## La (fcc): the share of La replaced by Y at which a target bulk modulus is reached

The question is at which share of La replaced by Y the bulk modulus of La (fcc) reaches 26 GPa, within 1 GPa. It is answered by PBEsol calculations in Quantum ESPRESSO. No settings other than 0, 25, 50, 75 and 100 % are accessible for the runs.

The first run is made at 50 %, and 34 GPa is obtained.

This lies above the target. To see which way to go, a second run is made at 25 %, which gives 32 GPa.

The value moved toward the target without reaching it. Going further, to 0 %, gives 27 GPa.

This result is accepted, as it falls within the tolerance of the target. The search required three runs.